The target is a density of 6.18 g/cm³ (within 0.01 g/cm³) for ZnTe (P6_422). Calculations with r2SCAN in GPAW locate the required biaxial strain in the (0001) plane. We considered exclusively the values 0, +0.75, +1.5 and +2.25 %.

A first calculation at +2.25 % returns 6.07 g/cm³. At this stage the result is too low. It is known that stretching a crystal usually lowers its density. The search therefore moves to +0.75 %, which yields 6.18 g/cm³. This lies within the tolerance of the target, so the search ends after two runs.